To find the share of Al replaced by In at which the formation energy of Al2GaAsP2 (Cm) comes to -0.4740 eV/atom (within 0.0100 eV/atom), I ran PBEsol calculations in the unnamed plane-wave code. The available runs are at 0, 25, 50, 75 and 100 %, and computing at any other setting was not possible.

A first run at 50 % yields -0.3434 eV/atom. To see which way to go from a value that is too high, a second run at 100 % is needed. It gives -0.2352 eV/atom.

Moving that way didn't help, so the run goes to 0 % instead. It gives -0.4706 eV/atom. Close enough: the result is within tolerance, and three runs were needed in total.